The exercise asked at which number of layers the minimum direct gap of Ga2TeSe (R3m) reached 0.90 eV, within 0.04 eV. Calculations with LDA in GPAW were used to answer it. Before these calculations, the crystal structures had been relaxed with r2SCAN+D3(BJ). Calculations were limited to the settings 1, 2, 3 and 4 layers.

The first run, at 3 layers, gave 0.61 eV.

Too low, but one run alone did not reveal which way to move. A run at 1 layer followed and gave 1.18 eV.

The results at 1 layer and 3 layers enclosed the target, so 2 layers was chosen next. This gave 0.90 eV.

The value was within the tolerance of the target, which ended the search.